Using PBE in VASP, we search for the strain along [1-100] under uniaxial stress at which the mean nearest-neighbour distance of Cd6TeSe2S3 (P31m) equals 2.6111 Å within 0.0005 Å. The available runs cover -3, -1.5, 0, +1.5 and +3 %, and no other settings.

Starting at 0 %, we obtain 2.6161 Å.

At this point the result is too high, and stretching a crystal usually moves its atoms apart. The search therefore continues with -1.5 %, which yields 2.6113 Å.

We are within the tolerance now, so the search stops here after two runs.